The target is an ionisation energy of 5.40 eV (within 0.01 eV) for GaAlAs2 (P3m1). Calculations with PBEsol in VASP locate the required thickness of a film with (11-20) faces. Within this study, simulations are restricted to 4, 6, 8 and 10 Å.

We start at 10 Å and obtain 5.30 eV. Here the first setting, taken from one end of the range, gave too low a result. Consequently, the search moves to 6 Å, which gives 5.40 eV. The result agrees with the target of 5.40 eV within the tolerance, and the search is complete.